### Which thickness of a film with (11-20) faces brings MgZnO2 (P-6m2) to the desired band gap

The question was at which thickness of a film with (11-20) faces the band gap of MgZnO2 (P-6m2) comes to 1.37 eV, within 0.01 eV. I answered it by calculations with PBE in Quantum ESPRESSO. Runs are possible only at the following settings: 3.5, 5.3, 7 and 8.8 Å.

At 8.8 Å, the first calculation gave 1.32 eV. 5.3 Å was tried next, because the first run, made at the end of the range of settings, gave a value that was too low and left candidates on one side only. It gave 1.37 eV. With this result the target is met within the tolerance, after two runs.